# Finding which of the gallium-doped crystals reach a wanted substitution energy

Among 15 gallium-doped crystals, a crystal with a substitution energy of 0.361 eV is sought, with a tolerance of 0.050 eV. Each candidate is calculated in turn, using PBEsol in GPAW. The change in volume per atom of each candidate is known from earlier calculations. The following table lists these values.

```
candidate     crystal structure                                                                defect  change in volume (%)
Si5GeSn2                   Cmm2                                            Ga-doped, cell of 32 atoms                 0.406
CoGe                      P2_13                                            Ga-doped, cell of 32 atoms                 0.036
Ge                     P6_3/mmc                                            Ga-doped, cell of 36 atoms                -0.806
ZnCd3Se4                   P3m1                                            Ga-doped, cell of 32 atoms                -0.139
CrCuSnS4                   Imma                                            Ga-doped, cell of 28 atoms                -1.811
MgAlB4                     Immm                                            Ga-doped, cell of 24 atoms                 1.217
SiGe                      P-3m1  Ga-doped, −1.2% biaxial strain in the (0001) plane, cell of 32 atoms                 0.543
Cd3GeS4                     R3m                                            Ga-doped, cell of 32 atoms                -0.476
Si3Ge                      C2/m                                            Ga-doped, cell of 32 atoms                 0.121
NaLi6Sc                    R-3m                                            Ga-doped, cell of 32 atoms                -1.559
AlCuRu             half-Heusler                                            Ga-doped, cell of 24 atoms                -0.011
SnC                 zinc blende                                            Ga-doped, cell of 32 atoms                -1.228
Mg2Cd4Te3Se3               P3m1                                            Ga-doped, cell of 36 atoms                -0.139
Cu2ZnSnSe4                  I-4                                            Ga-doped, cell of 32 atoms                -1.620
Cd4TeSeS2                  P3m1                                            Ga-doped, cell of 32 atoms                -0.197
```

Within gallium-doped crystals, earlier results show a trend. Those whose change in volume per atom is larger mostly have a substitution energy that is higher. This trend guides which candidate is taken next.

Ga-doped Si5GeSn2 is calculated first. The result is 0.088 eV. Being below the target, this calls for a candidate with a larger change in volume per atom. Ga-doped SiGe, at 0.543 %, gives 0.372 eV. With this result, the target of 0.361 eV is met within the tolerance. The crystal sought has thus been found.